# Setting the biaxial strain in the (0001) plane to obtain a given density for BAs (P6_3/mmc)

We ask at which biaxial strain in the (0001) plane the density of BAs (P6_3/mmc) reaches 3.98 g/cm³ within 0.02 g/cm³, and answer this with r2SCAN+rVV10 calculations in VASP 6.6.1. We compute this quantity only at -3, -1.5, 0, +1.5 and +3 %.

The search begins at 0 %, which yields 3.86 g/cm³.
The value so far is too low. Since stretching a crystal usually lowers its density, the next run uses -1.5 %, which gives 3.98 g/cm³.
This run satisfies the tolerance and completes the search.